This search uses r2SCAN in the unnamed plane-wave code to find out at which biaxial strain in the (001) plane the mean nearest-neighbour distance of ZnTe (zinc blende) comes to 2.667 Å, within 0.001 Å. For this, the options are 0, +0.8, +1.6 and +2.4 %, with nothing outside that list.

Run one is at +1.6 % and comes out at 2.661 Å. +2.4 % comes next, because the value is too low and stretching a crystal usually moves its atoms apart. This run gives 2.667 Å. That is within tolerance of the target, so the search stops here after two runs.